Question: which of 11 crystals that contain barium has a mean nearest-neighbour distance of 2.1801 Å, within 0.0400 Å? The mean nearest-neighbour distance is calculated with PBE in SIESTA 5.4.2, one candidate at a time. The mean atomic mass is known for all of them. It is listed below.

| candidate | structure | mean atomic mass (u) |
|---|---|---|
| Ba2TiSnO6 | Fm-3m | 53.72 |
| BaSr2Nb3O9 | P4/mmm | 49.02 |
| Ba4GeBr4 | P-43m | 104.62 |
| BaNiS2 | P4/nmm | 65.04 |
| BaInAs | P3m1 | 109.02 |
| BaSnN3 | cubic perovskite | 59.61 |
| BaPbO3 | P6_3/mmc | 78.51 |
| BaSrSb6 | P4/mmm | 119.44 |
| BaAu2S2 | I4/mmm | 119.08 |
| BaO2 | I4/mmm | 56.44 |
| BaSrAsI | R3m | 106.69 |

Earlier results for crystals that contain barium show a trend. Those with a higher mean atomic mass mostly have a larger mean nearest-neighbour distance. This guides the choice.

Start with BaPbO3. Result: 2.4057 Å.

Too high. Next comes a crystal with a lower mean atomic mass, BaNiS2 (65.04 u). Result: 2.5182 Å.

For BaNiS2 the value went the wrong way. The rule of thumb failed here. The mean atomic mass is not the only factor. The search continues. Since the result is too high, the next candidate has a lower mean atomic mass. This is BaSr2Nb3O9, with 49.02 u. Its result: 2.2025 Å.

This crystal matches the target 2.1801 Å. The search stops after three runs.